Mean nearest-neighbour distance of LiNbS3 (R3c) as a function of biaxial strain in the (0001) plane

Target: a mean nearest-neighbour distance of 2.3320 Å (tolerance 0.0010 Å) for LiNbS3 (R3c), adjusted through the biaxial strain in the (0001) plane. Method: r2SCAN, the unnamed code. Within this data set, the setting takes the values -4.5, -3, -1.5 and 0 % only.

The search starts at 0 %, with a result of 2.3490 Å.
Because stretching a crystal usually moves its atoms apart and the present value is too high, setting −3 % was taken next. It gave 2.3318 Å.
The result agrees with the target of 2.3320 Å within the tolerance, so no further runs were made.
An interpolation between the runs gives about −2.97 % as the setting for exactly 2.3320 Å.